Here the goal is a film height of 7.08 Å for Sb4Se3S3 (single layer), to within 0.02 Å, by adjusting the biaxial strain in its plane. I did the calculations with PET-MAD-S 1.6+D3(BJ) in UPET. Keep in mind that I can only compute at 0, +1, +2 and +4 %.

At 0 % the first calculation gives 7.15 Å. With the first run placed at one end of the range of settings and its result too high, all remaining candidates lie on a single side. Among them, +1 % comes next, and it gives 7.07 Å. This is close enough to 7.08 Å, so no further runs were needed. An interpolation between the runs puts the exact value of 7.08 Å at about +0.88 %.